A maximum zone-centre phonon frequency without LO shift of 432.2 cm⁻¹, within 7.0 cm⁻¹, is to be found among 8 crystals of four elements. Calculations with PET-MAD-S 1.6+D3(BJ) in UPET 0.3.1 are carried out for one candidate at a time. The following table gives the mean atomic mass of the candidates, which is available before any calculation is made.

<table>
<tr><th>candidate</th><th>mean atomic mass (u)</th></tr>
<tr><td>GaInSeS (P-6m2)</td><td>73.9</td></tr>
<tr><td>Al2B4PN5 (Amm2)</td><td>16.5</td></tr>
<tr><td>Mo4TeSeS6 (Pm)</td><td>65.2</td></tr>
<tr><td>Be2HgTe2Se (Imm2)</td><td>92.1</td></tr>
<tr><td>ScCuBr2Cl2 (Cm)</td><td>56.5</td></tr>
<tr><td>Al2Ga3InP6 (R3)</td><td>47.0</td></tr>
<tr><td>Rb4TiPtCl12 (P-3m1)</td><td>56.1</td></tr>
<tr><td>InSbTe2S (R3m)</td><td>104.8</td></tr>
</table>

Among crystals of four elements, earlier results indicate that the maximum zone-centre phonon frequency without LO shift is mostly lower where the mean atomic mass is higher. The candidates are selected with this in mind.

The calculation is first performed for GaInSeS, yielding a maximum zone-centre phonon frequency without LO shift of 327.3 cm⁻¹. This result is too low, so a crystal with a lower mean atomic mass is taken next: Mo4TeSeS6, with a mean atomic mass of 65.2 u. It gives 433.9 cm⁻¹. The result lies within the tolerance of the target, so this is the crystal that was looked for, and the search is concluded after two runs.